To find the strain along [001] under uniaxial stress at which In2AsP (I-42d) has a volume per atom of 26.806 Å³ within 0.006 Å³, runs at several settings are calculated with r2SCAN+D4 in the unnamed code. Calculations are available only at 0, +0.5, +1 and +1.5 %.

Starting at +1.5 %, the result is 26.926 Å³. So far the value is too high. It is known that stretching a crystal usually gives it more volume, and this points to +1 % as the next setting. The calculation there gives 26.887 Å³. By a linear estimate from the last two runs, the target lies at about -0.04 %. The closest setting that can be used is 0 %, and it gives 26.809 Å³. This meets the target of 26.806 Å³ within the tolerance, which ends the search.